# Memo: strain along [0001] under uniaxial stress needed to reach a target band gap for AlIn4P5 (R3m)

Target: a band gap of 0.986 eV for AlIn4P5 (R3m), within 0.010 eV. The setting varied is strain along [0001] under uniaxial stress, and the band gap is calculated with PBEsol using Quantum ESPRESSO. Runs are available only at -2, -1, 0, +1 and +2 %.

First, at 0 %: 0.888 eV. Since the value is too low and the direction is not yet known, a second run was made at -2 %. It gives 0.990 eV. That is within tolerance of the target, so the search stops here.